## Dependence of the electron affinity of GaAlN2 (Pmn2_1) on thickness of a film with (100) faces

Calculations with LDA in CP2K serve to find the thickness of a film with (100) faces that brings the electron affinity of GaAlN2 (Pmn2_1) to 4.225 eV, to within 0.020 eV. Structural relaxation preceded these calculations and used PBE. Calculations are available only at 4.8, 6.3, 7.9 and 9.5 Å, so the answer must be chosen from these settings.

The search begins at 9.5 Å with a value of 3.862 eV. A value below the target at the extreme first setting leaves only the settings on one side. Of these, 7.9 Å comes next and yields 3.937 eV. The change was in the right direction yet fell short, and 6.3 Å is tried next, with 3.961 eV as the result. Still short of the target, the search continues in the same direction at 4.8 Å, which yields 4.238 eV. The target of 4.225 eV is thereby reached within the tolerance, after four runs in total.

The following table summarizes every run in the sequence in which it was carried out.

| thickness (Å) | electron affinity (eV) |
|---|---|
| 9.5 | 3.862 |
| 7.9 | 3.937 |
| 6.3 | 3.961 |
| 4.8 | 4.238 |